At what strain along [100] under uniaxial stress does the mean nearest-neighbour distance of Al2Ga3InSb6 (Cm) reach 2.8828 Å within 0.0005 Å? Runs with PET-OMat-S in UPET 0.3.1 settle this. Calculations are available only at -1.6, -0.8, 0, +0.8 and +1.6 %, so the answer must be chosen from these settings.

In the first run, at 0 %, the value obtained is 2.8890 Å.

It is known that stretching a crystal usually moves its atoms apart. The present value is too high, so the search moves to −1.6 % and obtains 2.8830 Å.

This meets the target of 2.8828 Å within the tolerance, and no further runs are needed.